The distance to the site's neighbours of MoS2 (sheet) should come to 2.4889 Å (tolerance 0.0002 Å). The share of S replaced by Cl is varied, and each setting is calculated with PET-OMat-S in UPET. We can set up runs at 0, 4.17, 7.14 and 12.5 % and at no other setting.

Run 1, at 12.5 %, yields 2.4915 Å.

Too high on the first run, which already used an extreme setting. The remaining choices all lie on one side. Trying 7.14 %: 2.4896 Å.

A straight line through the last two runs reaches the target at about 5.2 %. The nearest available setting is 4.17 %, which gives 2.4890 Å.

Target reached, and the search ends after three runs.

Each run from the steps above appears here in sequence.

```
share replaced (%)	mean distance to neighbours (Å)
12.5	2.4915
7.14	2.4896
4.17	2.4890
```